**A crystal with the wanted band gap among crystals that contain gallium**

You want to know which of 12 crystals that contain gallium comes to a band gap of 2.15 eV, give or take 0.10 eV. I work through them one at a time with r2SCAN+rVV10 in VASP 6.6.1. The mean nearest-neighbour distance of each candidate is known from earlier calculations and appears in the table below.

```
candidate	structure	mean nearest-neighbour distance (Å)
GaB2N3	C2/m	1.493
ScGaS3	P3m1	2.348
Ga2InSbP2	P3m1	2.466
AlGa2BN4	P3m1	1.770
Ga2IN	P-6m2	2.411
Ti3GaC2	P6_3/mmc	2.219
GaIn3As4	P-43m	2.534
GaN	zinc blende	1.947
GaN	P-6m2	1.850
Ga2GeBi2Te7	P3m1	2.918
Ga2In2SbAs3	P3m1	2.562
Al2GaInSb2P2	Cm	2.499
```

Among crystals that contain gallium, a larger mean nearest-neighbour distance mostly goes with a smaller band gap, according to earlier results. That guides which candidate I try.

My first calculation is for GaB2N3 and gives 2.65 eV.

Since the result lies above the target, I pick AlGa2BN4, whose mean nearest-neighbour distance is larger at 1.770 Å. It gives 3.04 eV.

The result for AlGa2BN4 moves away from the target, against the rule of thumb, so the mean nearest-neighbour distance is not all that counts. Since the result lies above the target, I pick GaN (zinc blende), whose mean nearest-neighbour distance is larger at 1.947 Å. It gives 2.13 eV.

GaN (zinc blende) meets the target with 2.13 eV, after three runs.